This search looked for the biaxial strain in the (10-10) plane that brought the mean nearest-neighbour distance of Li6AsP (P-6m2) to 2.5083 Å, with a tolerance of 0.0030 Å, using AM05 in SIESTA. Calculations could be carried out only at 0, +1.5, +3 and +4.5 %.

The search began at +3 %, which gave 2.5459 Å. Because stretching a crystal usually moves its atoms apart, a result that was too high indicated which side to search next. The workflow ran 0 % and obtained 2.5099 Å. The tolerance was met at this point, and the search ended.